The question for SnSe (Cmcm) is this: at which biaxial strain in the (010) plane does its density come to 5.66 g/cm³, within 0.01 g/cm³? Calculations with rev-vdW-DF2 in CP2K 2026.2 will tell us. The only settings at which we can run the calculation are -0.8, 0, +0.8 and +1.6 %.

The first run, at 0 %, gives 5.82 g/cm³. To correct a value that is too high, we use the fact that stretching a crystal usually lowers its density. It points to +0.8 % as the next setting, for which we find 5.74 g/cm³.

The straight line through the two most recent runs crosses the target at about +1.60 %. Taking the closest available setting, +1.6 %, we find 5.66 g/cm³. The result therefore lies close enough to the target of 5.66 g/cm³, and we stop after three runs.